**Which of the films with (010) faces had the electron affinity we wanted**

We had 10 films with (010) faces and wanted one with an electron affinity of 2.637 eV, give or take 0.070 eV. Each candidate took its own PBE calculation in VASP, one after the other. Before any of this, the crystal structures had been relaxed with PBEsol. Earlier calculations had already given us the band gap of all the candidates. They are listed here.

```
candidate,crystal structure,film,band gap (eV)
ZnCd2SeS2(010),Imm2,6.1 Å,1.7
BaSr4O5(010),Immm,10.4 Å,2.3
AlInO3(010),Cc,12.1 Å,2.2
SiGeSnN4(010),P2_1/m,7.8 Å,0.3
TaNbO5(010),Cm,3.8 Å,2.8
GaAlAs2(010),Cm,10.1 Å,0.8
NaLiS2(010),C2/m,9.2 Å,1.4
ScGe2SbTe5(010),Cm,5.9 Å,1.0
AlHO2(010),Pnma,7.1 Å,3.9
Si3Ge3SnC(010),Cm,3.8 Å,0.7
```

For films with (010) faces, earlier results suggested that when the band gap was larger, the electron affinity was mostly smaller. That steered the choice. Our first calculation was for Si3Ge3SnC(010) and gave an electron affinity of 4.236 eV. Since the result was above the target, we moved to a larger band gap and took AlInO3(010) (2.2 eV), which gave 4.390 eV. The result for AlInO3(010) moved away from the target, against the rule of thumb, so band gap was not all that mattered. We went on with the search. To bring the value down, the next pick had a larger band gap. It was AlHO2(010), whose band gap was 3.9 eV, and the result was 2.588 eV. AlHO2(010) came out at 2.588 eV, which met the target of 2.637 eV. It had taken three runs.